# The share of P replaced by As at which ThP (CsCl type) reaches a target volume per atom

The question is which share of P replaced by As gives ThP (CsCl type) a volume per atom of 23.343 Å³, within 0.090 Å³. It is answered by calculations with PBEsol, carried out in the unnamed plane-wave code. Calculations are available only at the following settings: 0, 25, 50, 75 and 100 %.

At 50 %, the first run yields 22.497 Å³. That falls short of the target, but one point alone does not indicate which way to go. A second run at 75 % gives 22.945 Å³. The last two runs, joined by a straight line, point to about 97 %. The nearest setting that can be used is 100 %, giving 23.385 Å³. That is close enough to 23.343 Å³, and no further runs are made. In total three runs were needed.

For reference, the runs described above are tabulated here in the order in which they were performed.

| share replaced (%) | volume per atom (Å³) |
|---|---|
| 50 | 22.497 |
| 75 | 22.945 |
| 100 | 23.385 |